## Candidates among crystals with the wurtzite structure for a set minimum optical phonon frequency

PBEsol calculations in VASP 6.6.1 are run on 9 crystals with the wurtzite structure, one at a time, until one shows a minimum optical phonon frequency of 83.3 cm⁻¹ within 2.0 cm⁻¹. The table lists the mean nearest-neighbour distance of each candidate, taken from earlier calculations.

| candidate | mean nearest-neighbour distance (Å) |
|---|---|
| HgO | 2.23 |
| InP | 2.54 |
| CdO | 2.19 |
| AlN | 1.89 |
| VN | 1.85 |
| AlP | 2.37 |
| BeSe | 2.22 |
| WN | 1.99 |
| NiSe | 2.27 |

Among crystals with the wurtzite structure, a larger mean nearest-neighbour distance has mostly gone with a lower minimum optical phonon frequency in earlier results, and the search uses this. The first calculation, for CdO, gives a minimum optical phonon frequency of 54.5 cm⁻¹. To raise the value, the next choice has a smaller mean nearest-neighbour distance: WN, with 1.99 Å, giving 83.3 cm⁻¹. This crystal is the one that was looked for, so the search ends after two runs.